## How to set the thickness of a film with (11-20) faces so that Cd4Te2SeS (R3m) reaches a chosen minimum direct gap

At what thickness of a film with (11-20) faces does Cd4Te2SeS (R3m) reach a minimum direct gap of 1.59 eV, to within 0.04 eV? Calculations with r2SCAN in VASP can settle this. For this one, runs can be done at 4.4, 6.6, 8.8 and 11 Å and nowhere in between.

The first run, at 6.6 Å, gives 1.88 eV. Too high, but a single run doesn't show the trend. A second run at 11 Å gives 1.58 eV. That meets the target within the tolerance, and the search ends here.